Finding the biaxial strain in the (001) plane that gives Li2S (antifluorite) a chosen birefringence

Our task is to find the biaxial strain in the (001) plane at which Li2S (antifluorite) has a birefringence of 0.0066, within 0.0006. Calculations with PBEsol, run in VASP 6.6.1, will answer it. Only the settings -2, -1, 0, +1 and +2 % are open to calculation, and no values in between can be tried.

The first run, at 0 %, gives 0.0000. The value is too low, but from one run we cannot tell the direction. So we try -1 %, which gives 0.0033. By a straight-line estimate from the two latest runs, we need about -2.0 %. The closest setting is -2 %, which gives 0.0067. This meets the tolerance, and no further runs are needed.